# A search of films with (010) faces for a chosen electron affinity

An electron affinity of 3.01 eV, within 0.05 eV, is sought among 10 films with (010) faces. The electron affinity of each candidate is obtained separately from an RPBE calculation in VASP. Before these calculations, each structure was relaxed with PBE. Earlier calculations give the band gap of each candidate, as listed in the table below.

| candidate | crystal structure | film | band gap (eV) |
|---|---|---|---|
| TiO2(010) | Pnma | 9.4 Å | 3.0 |
| AlGaInAs3(010) | Imm2 | 4.2 Å | 1.4 |
| ZnCd2Se2S(010) | Cm | 8.4 Å | 1.7 |
| Pb5SeS4(010) | C2/m | 8.6 Å | 1.4 |
| Na2Bi2TeS3(010) | Cm | 10.4 Å | 1.0 |
| AlInCu2O4(010) | C2/m | 7.7 Å | 0.3 |
| ZrHfO4(010) | Pc | 5.3 Å | 4.0 |
| Zn2Cd2Hg2Te3Se3(010) | – | 9 Å, Se at the surface | 0.9 |
| LiBC5(010) | Amm2 | 7.6 Å | 0.7 |
| GaIn4As5(010) | Imm2 | 10.8 Å | 0.6 |

Within films with (010) faces, previous results suggest that a larger band gap usually comes with a smaller electron affinity, so the band gap serves as a guide.

The crystal Pb5SeS4(010) comes first, and its electron affinity turns out to be 3.15 eV. To bring the result down, a crystal with a larger band gap is needed, and ZnCd2Se2S(010), with a band gap of 1.7 eV, gives 4.06 eV. For ZnCd2Se2S(010) the result departed from the target against expectation, showing that the band gap is only part of the picture. The search carries on from here. To bring the result down, a crystal with a larger band gap is needed, and ZrHfO4(010), with a band gap of 4.0 eV, gives 3.03 eV. The value is close enough to the target of 3.01 eV, so the search ends with this crystal.